Calculations with PET-OMAD-S in UPET are used to find, among 11 crystals of space group P-3m1, a crystal whose longitudinal speed of sound equals 4.6 km/s to within 0.1 km/s. Only one candidate is calculated at a time.

The candidates are listed below together with their volume per atom, taken from earlier calculations.

| candidate | volume per atom (Å³) |
|---|---|
| Hf2AlRu3 | 15.372 |
| YScInN3 | 12.635 |
| In3Te2S | 26.581 |
| Be2AlRh3 | 11.409 |
| TiAl2Ru3 | 13.466 |
| BaCd2P2 | 24.751 |
| HfTaN2 | 11.161 |
| Y3Mg2Tl | 26.177 |
| Zr2HfN3 | 11.644 |
| Al2SbAs | 20.448 |
| Zr2Nb4C3 | 14.685 |

Candidates were chosen with reference to earlier results for crystals of space group P-3m1, which show that a larger volume per atom mostly goes with a lower longitudinal speed of sound. The calculation for In3Te2S, chosen as the first candidate, gives 3.3 km/s. Since the value is too low, the search moves to a smaller volume per atom. For Al2SbAs, with 20.448 Å³, 4.6 km/s is obtained. This crystal is thus the one sought, and no further candidates were calculated. In total, two runs were made.